Picking one of the films that contain nitrogen by its ionisation energy

We look for an ionisation energy of 5.809 eV, within 0.060 eV, among 9 films that contain nitrogen. The ionisation energy is calculated with PBE+D3 in SIESTA, one candidate at a time. The structures used here come from an earlier relaxation with PBE.

First, the band gap of every candidate. Earlier calculations give these values:

| candidate | crystal structure | film | band gap (eV) |
|---|---|---|---|
| GaN(10-10) | wurtzite | 11.2 Å | 1.5 |
| NaGeN(11-20) | P6_3mc | 6.2 Å | 0.9 |
| AlN(11-20) | wurtzite | 6.3 Å | 2.8 |
| Al2InN3(11-20) | P3m1 | 4.9 Å | 0.8 |
| ZnGeN2(100) | Pna2_1 | 11.0 Å | 1.1 |
| AlCuNCl(11-20) | P3m1 | 6.5 Å | 1.6 |
| Si3N4(0001) | P6_3/m | 7.3 Å | 1.8 |
| GaAlN2(010) | Cm | 6.3 Å | 2.3 |
| Mg2SiSnN4(100) | I-4 | 4.7 Å | 0.7 |

We can lean on earlier results for films that contain nitrogen. In those, crystals with a larger band gap mostly had a higher ionisation energy. The choice follows this trend.

Our first calculation is for ZnGeN2(100). It gives 5.253 eV. We are below the target. So we look for a larger band gap. GaN(10-10), at 1.5 eV, gives 5.538 eV. The linear estimate from the last two results is a band gap of about 1.9 eV. Si3N4(0001), at 1.8 eV, is the nearest one left. Its result is 5.671 eV. Draw a straight line through the last two results. It reaches the target near a band gap of 2.1 eV. The closest remaining candidate is GaAlN2(010) (2.3 eV), and it gives 5.773 eV. So the search ends here, after four runs. This is the crystal we wanted.